The exercise asked at which biaxial strain in the (001) plane the volume per atom of ZnFeAsCl (Cm) reached 21.723 Å³, within 0.030 Å³. Calculations with PBE+D3(BJ) in VASP were used to answer it. The available settings were -2.4, -1.2, 0, +1.2 and +2.4 %, and no calculations were made between or beyond them.

At 0 %, the first calculation gave 22.223 Å³. The result so far was too high. Since stretching a crystal usually gives it more volume, the next run used -1.2 %, which gave 21.995 Å³. A straight line through the last two runs reached the target at about -2.6 %. The nearest available setting was -2.4 %, which gave 21.734 Å³. This was within the tolerance of the target, and the search ended after three runs.